# Finding a target shear modulus among crystals that contain beryllium

Using UPET 0.3.1 with PET-OMat-S, candidates from 15 crystals that contain beryllium are calculated one by one until one has a shear modulus of 24.69 GPa within 2.00 GPa.

Listed below is the volume per atom for each candidate, taken from earlier calculations.

| candidate | volume per atom (Å³) |
|---|---|
| BeCu2GeTe4 (I-4) | 26.162 |
| ZnBe3Se2S2 (R3m) | 17.341 |
| MgBe4CdTe6 (P3) | 26.630 |
| Zn4BeSe5 (I-4m2) | 22.299 |
| Mg4BeCdTe6 (Cm) | 32.565 |
| ZnBe3Se3S (R3m) | 18.070 |
| Mg3Be3Cd2S8 (Cmm2) | 20.171 |
| Sc3BePS4 (P-43m) | 19.895 |
| Mg2BeCd2Te5 (R3m) | 32.829 |
| Zn2BeSe2S (P3m1) | 20.484 |
| BeCd2Te3 (P3m1) | 31.608 |
| ZnBe2CdTe2Se2 (Cm) | 24.438 |
| YNbBe2Si2 (P-3m1) | 14.976 |
| BeCu2GeTe2Se2 (C2) | 23.434 |
| Be2Ge2AsP3 (Pm) | 18.441 |

The choice is guided by earlier results for crystals that contain beryllium: where the volume per atom is larger, the shear modulus is mostly lower. Starting with Zn2BeSe2S gives 31.73 GPa. With the value too high, Zn4BeSe5 is tried next for its larger volume per atom of 22.299 Å³. Result: 30.28 GPa. Too high. Turning to a larger volume per atom, the next candidate is BeCu2GeTe2Se2 (23.434 Å³), which gives 27.74 GPa. Drawing a straight line through the last two points suggests a volume per atom of roughly 24.797 Å³, so ZnBe2CdTe2Se2 (24.438 Å³) is next. It gives 27.52 GPa. Above target, so the search moves to a larger volume per atom: BeCu2GeTe4 at 26.162 Å³ gives 25.27 GPa. That matches the target of 24.69 GPa, so this is the crystal the search was looking for. Total: five runs.